The task is to find the biaxial strain in the (111) plane that brings the density of BaSnO3 (cubic perovskite) to 7.34 g/cm³, within 0.02 g/cm³, using PBEsol in VASP. Here the choice is fixed in advance: a run is possible at -2, -1, 0, +1 and +2 % and at no other setting.

Starting with 0 %, the result is 7.14 g/cm³.

Here is the reasoning. The value is too low, and stretching a crystal usually lowers its density. Following that, we pick -2 % and get 7.34 g/cm³.

Close enough to 7.34 g/cm³, and the search ends after two runs.